**MgS (rock salt): solving for the pressure at a given maximum zone-centre phonon frequency without LO shift**

Target: a maximum zone-centre phonon frequency without LO shift of 250.79 cm⁻¹ for MgS (rock salt), give or take 4.00 cm⁻¹. The setting to find is the pressure. Calculations are done with PBE in Quantum ESPRESSO. The available settings are 0, 2.5, 5 and 10 GPa. There are no runs at any other setting.

Starting point: 0 GPa, which gives 227.83 cm⁻¹. We started at one end of the settings and landed too low. So the search continues on the only side left, with 2.5 GPa, giving 249.67 cm⁻¹. That is within the tolerance, so the search stops here.